Which of these 11 crystals of space group R-3m has a maximum lasting d-shell moment of 0.50 μB, within 0.07 μB? We calculate the maximum lasting d-shell moment one candidate at a time with PBEsol+DMFT in w2dynamics 1.1.5 on the bands of Quantum ESPRESSO 7.5. We used structures already relaxed with r2SCAN and did not relax them again. The DMFT results are for the paramagnetic state at 600 K. We already have the maximum instantaneous d-shell moment for all candidates from earlier calculations. Here they are.

```
candidate  max. instantaneous moment of a d shell (μB)
TiZnH6                                            1.61
Mn4C3O                                            3.23
AlCuO2                                            0.37
Nb2AlC                                            1.70
ZrFe6Ge4                                          2.24
TaNiSi4                                           0.96
ZrNbC2                                            1.65
Pd                                                0.73
BaNi4O8                                           1.81
Al4CoIr2                                          1.38
Zr2Mo2C3N                                         1.77
```

We can use what is known for crystals of space group R-3m. In earlier results, those with a larger maximum instantaneous d-shell moment mostly had a larger maximum lasting d-shell moment, so that is how we pick.

1. Starting with Nb2AlC, we get 0.10 μB.
2. Too low. We move to a larger maximum instantaneous d-shell moment and take BaNi4O8, with 1.81 μB, which gives 1.73 μB.
3. Above the target, so a smaller maximum instantaneous d-shell moment is next: Zr2Mo2C3N with 1.77 μB. Result: 0.18 μB.

After three runs, the picture is this: the rule points to a maximum instantaneous d-shell moment somewhere from 1.77 μB to 1.81 μB, and we have no untried candidate inside that range. The nearest result came from Zr2Mo2C3N, with 0.18 μB.